Tuning the maximum zone-centre phonon frequency without LO shift of CdSnO3 (R32) by biaxial strain in the (0001) plane

The aim of this search is to find the biaxial strain in the (0001) plane at which the maximum zone-centre phonon frequency without LO shift of CdSnO3 (R32) reaches 658.1 cm⁻¹, within 3.0 cm⁻¹. Each setting is checked by a calculation with r2SCAN in the unnamed code. No runs can be made between the listed settings, which are -3, -1.5, 0, +1.5 and +3 %.

Starting at 0 %, the workflow obtains 641.0 cm⁻¹.

As the result is too low and the direction of change is not yet known, the workflow tries +1.5 % next and obtains 625.0 cm⁻¹.

The linear estimate from the last two runs is about -1.6 %. Taking the nearest available setting, -1.5 %, the calculation gives 656.5 cm⁻¹.

This result lies within the tolerance around the target of 658.1 cm⁻¹, so the search stops here after three runs.

Each run mentioned above appears in the table below, listed in the order of execution.

```
strain (%)	max. phonon at Γ, no LO shift (cm⁻¹)
0	641.0
1.5	625.0
-1.5	656.5
```